Which of the crystals that contain selenium has the wanted volume per atom

Among 13 crystals that contain selenium, which one has a volume per atom of 28.44 Å³, within 0.40 Å³? Calculations with PBEsol in GPAW 26.7.0 check one candidate at a time. The candidates and their known mean atomic mass are listed here.

```
candidate    structure  mean atomic mass (u)
CaZnSeS           P3m1                 54.12
Sn6Te3Se2S        C2/m                107.09
In2HgSe4           I-4                106.59
Cu6TeSeS4         P3m1                 59.67
AlGaSe3            R32                 66.72
Mg3PbSe2S2        Cmmm                 62.77
K3NaSe2O6          P-3                 32.85
CaSeO4          I4_1/a                 30.51
ZnCdSeS            R3m                 72.21
GaAgSeS     I2_12_12_1                 72.16
Ba3SeO2          P-3m1                 87.16
GeSe               R3m                 75.80
Cs2Pd3Se4         Fddd                100.11
```

Earlier results for crystals that contain selenium help here. In these, the volume per atom is mostly larger when the mean atomic mass is higher.

The first candidate is AlGaSe3. Its volume per atom comes out as 20.89 Å³.

The result is below the target. We pick a crystal with a higher mean atomic mass. This is In2HgSe4, at 106.59 u. It gives 28.13 Å³.

This crystal matches the target. The search ends.